Matching the effective hole mass of Sc3InO6 (Cm) to a goal through the biaxial strain in the (010) plane

Using PBEsol in SIESTA 5.4.2, we look for the biaxial strain in the (010) plane that brings the effective hole mass of Sc3InO6 (Cm) to 2.666 mₑ, with a tolerance of 0.030 mₑ. The available settings are limited to 0, +1.2, +2.4 and +3.6 %.

We start at 0 % and get 2.551 mₑ. The first run already used a setting at one end of the range, and its result came out too low. That leaves only the settings on one side, so the next run uses +2.4 %, which gives 2.857 mₑ.

A straight line through the last two runs reaches the target at about +0.9 %. The nearest setting available is +1.2 %, which gives 2.671 mₑ. That is within the tolerance, so the search ends here.